Search among crystals that contain magnesium for a target shear modulus

Which of 13 crystals that contain magnesium has a shear modulus of 63.8 GPa, within 2.0 GPa? To answer this, SevenNet-l3i5 calculations in SevenNet were run for one candidate at a time. The table below records the mean nearest-neighbour distance of each candidate, taken from earlier calculations.

| candidate | structure | mean nearest-neighbour distance (Å) |
|---|---|---|
| MgCdPb2Sb4 | I-4 | 2.8913 |
| Mg4N | Pm-3m | 2.3608 |
| MgMnCo2Ag2 | P2_1/m | 2.5144 |
| MgGa4CdO8 | F-43m | 2.0317 |
| MgCuO2 | Cm | 1.9669 |
| Mg3CdHg2Te6 | Pm | 2.8358 |
| MgAl4SnO8 | F-43m | 1.9866 |
| BaMgSeO | Pm | 2.2984 |
| Mg2Zn5SeS6 | R3m | 2.3854 |
| MgGeN2 | P3m1 | 1.8907 |
| Mg3Cd2Te3Se2 | Cm | 2.6947 |
| Mg2ZnCdO4 | R3m | 2.1718 |
| Mg6BiSbAs2 | Ama2 | 2.7325 |

Among crystals that contain magnesium, a larger mean nearest-neighbour distance had mostly gone with a lower shear modulus in earlier results. The search used this as a guide, within crystals that contain magnesium only.

The search began with MgCuO2, which gave 20.5 GPa. Too low. A smaller mean nearest-neighbour distance was sought, and MgGeN2, at 1.8907 Å, gave 64.6 GPa. This crystal met the target, so the search stopped here.